Target: a band gap of 0.52 eV ± 0.08 eV. Candidates: 11 films that contain aluminium. Method: PBE, VASP, one candidate per run. Earlier calculations give the following values of mean nearest-neighbour distance for the candidates.

| candidate | crystal structure | film | mean nearest-neighbour distance (Å) |
|---|---|---|---|
| Al2Cu3(001) | C2/m | 4.3 Å | 2.49 |
| Al2InSb3(010) | Imm2 | 13.5 Å | 2.72 |
| AlSb(110) | zinc blende | 10.9 Å | 2.68 |
| Al2CoPt(110) | P4/mmm | 8.5 Å | 2.49 |
| Al3SbAs2(010) | Imm2 | 12.5 Å | 2.51 |
| Al2Ga3AsP4(100) | Imm2 | 5.9 Å | 2.37 |
| AlN(0001) | P6_3/mmc | 14.6 Å | 1.91 |
| SrAlGe(11-20) | P-6m2 | 8.7 Å | 2.79 |
| AlPt(001) | – | 10 Å, Al at the surface | 2.56 |
| Al2CO(11-20) | P-6m2 | 5.2 Å | 1.94 |
| Al2AsP(11-20) | P3m1 | 4.0 Å | 2.34 |

Earlier work on films that contain aluminium shows that a larger mean nearest-neighbour distance is mostly found together with a smaller band gap, and this is used to direct the search. The calculation of Al2Cu3(001), as first candidate, yields 0.00 eV. The result falls short of the target. The next candidate therefore has a smaller mean nearest-neighbour distance: Al2AsP(11-20) (2.34 Å), which gives 2.10 eV. Above target. Next: Al2Ga3AsP4(100), larger mean nearest-neighbour distance (2.37 Å). Result: 0.53 eV. The result matches the target of 0.52 eV, so this crystal is the one looked for, found after three runs.